The task is to find, among 14 crystals of space group P4/mbm, a crystal with a volume per atom of 21.6 Å³ to within 0.8 Å³. Each candidate is calculated in turn with PBE in the unnamed code.

The following table collects the mean atomic mass, which is known in advance for all candidates.

| candidate | mean atomic mass (u) |
|---|---|
| Si2As | 43.7 |
| Al2P3 | 29.4 |
| KBeCl3 | 30.9 |
| YNbN3 | 44.8 |
| Sb | 121.8 |
| Ge | 72.6 |
| B3F2 | 14.1 |
| Be3H2 | 5.8 |
| Ba3O2 | 88.8 |
| W3Si2 | 121.5 |
| Si | 28.1 |
| Al3Ni2 | 39.7 |
| SbC2 | 48.6 |
| Sn2As3 | 92.4 |

Previous results for crystals of space group P4/mbm suggest that their volume per atom mostly rises with the mean atomic mass, being larger where the mean atomic mass is higher. This relation guided which candidates were tried.

The first candidate is Si, whose volume per atom comes out as 17.1 Å³. The result is below the target, so SbC2, with a higher mean atomic mass of 48.6 u, is calculated next and gives 15.4 Å³. The result for SbC2 moved away from the target, against the rule of thumb, so the mean atomic mass is not all that counts. The search continues. To raise the result, we choose a crystal with a higher mean atomic mass, Ge at 72.6 u, which gives 21.0 Å³. This crystal therefore meets the target of 21.6 Å³, which completes the search after three runs.